Screening films with (11-20) faces by ionisation energy

This part looks for a crystal among 8 films with (11-20) faces whose ionisation energy is 5.91 eV, with a tolerance of 0.06 eV. Candidates are calculated one after the other with HSE06, using the unnamed plane-wave code. For the relaxation of the crystal structures, PBE was used, a different method from the one behind these values.

The band gap of each candidate is already known from earlier calculations and is listed in the table below.

| candidate | crystal structure | film | band gap (eV) |
|---|---|---|---|
| AlInO3(11-20) | R3c | 10.4 Å | 3.2 |
| Y3In2N5(11-20) | R-3m | 6.9 Å | 1.4 |
| Zn2SeS(11-20) | – | 8 Å, S at the surface | 3.2 |
| ZnAlInO4(11-20) | R3m | 8.2 Å | 3.2 |
| KBrO3(11-20) | R3m | 12.1 Å | 5.8 |
| Cd2Hg2SeS3(11-20) | P3m1 | 10.7 Å | 2.1 |
| Al2Ga3AsP4(11-20) | R3m | 7.9 Å | 2.0 |
| ZnSe(11-20) | – | 8 Å, Se at the surface | 3.1 |

Among films with (11-20) faces, a larger band gap has mostly been found together with a higher ionisation energy in earlier results, so this helped decide which candidate to try next.

The search starts with ZnAlInO4(11-20), which gives 7.01 eV.

The result lies above the target, so Al2Ga3AsP4(11-20) is tried next, as its band gap is smaller (2.0 eV). It gives 5.91 eV.

The result is within the tolerance, which means this crystal is the answer, found after two runs.